Which of 13 crystals of three elements has a band gap of 3.1 eV, within 0.2 eV? The band gap is calculated with PBE+D3(BJ) in SIESTA for one candidate at a time. Before these calculations, all structures were relaxed with PBEsol.

The table below lists each candidate together with its mean atomic mass, which is known beforehand.

```
candidate          mean atomic mass (u)
In4Sb3P (Cm)                      106.9
BaSeS3 (P2_1/m)                    62.5
Ge2SiN4 (Imma)                     32.8
GaInO3 (P6_3/mmc)                  46.5
SiGeO4 (Pmn2_1)                    27.5
MgCd7O8 (P3m1)                     58.7
GaAlAs2 (P3m1)                     61.6
Al5As2P3 (Imm2)                    37.8
Si2GeN4 (spinel)                   26.4
Li8SnO6 (R-3)                      18.0
Cs2SnF6 (P-3m1)                    55.4
MgAl2S4 (spinel)                   29.5
Ge2SiN4 (Pm)                       32.8
```

Among crystals of three elements, a higher mean atomic mass mostly goes with a smaller value of band gap, according to earlier results. The search makes use of this.

The first candidate is SiGeO4, with a band gap of 2.7 eV.

Too low a value calls for a lower mean atomic mass, so Li8SnO6 (18.0 u) follows. It gives 4.0 eV.

A straight line through the previous two results reaches the target at a mean atomic mass of about 24.6 u. Calculating Si2GeN4, the closest remaining candidate at 26.4 u, gives 3.0 eV.

This is the crystal that was looked for, and the search ends.